The task is to find, among 13 crystals of space group P-3m1, a crystal with an elastic constant C33 of 109.5 GPa, within 10.0 GPa. Each candidate is calculated in turn with PBEsol in VASP. The table below lists the volume per atom for every candidate, taken from earlier calculations.

```
candidate    volume per atom (Å³)
Sc3C2Cl                    14.606
BaMgAg2P2O8                12.354
PdPtTe2                    21.217
SrMg2As2                   24.613
Si3C                       14.478
K2BaMgP2O8                 13.070
Ti3Ni2                     14.801
SrMg2Si2                   25.387
BaSn2                      34.608
Mg3Te2Se                   23.870
YAl2InO6                   11.299
AlIn2N3                    11.140
SrAl2C2                    13.977
```

Earlier results for crystals of space group P-3m1 show that those with a larger volume per atom mostly have a lower elastic constant C33. We use this to guide the choice.

First up is SrMg2As2. Its elastic constant C33 is 89.4 GPa. That is too low, so the next candidate should have a smaller volume per atom: Mg3Te2Se, with 23.870 Å³. It gives 98.9 GPa. Too low. We move to PdPtTe2, whose volume per atom is smaller at 21.217 Å³, and get 183.6 GPa. After three runs, the search ends without a match. Judging by the results so far and the rule that guided the search, the crystal we want should have a volume per atom between 21.217 Å³ and 23.870 Å³, but none of the untried candidates falls in that range. The closest result came from Mg3Te2Se, at 98.9 GPa.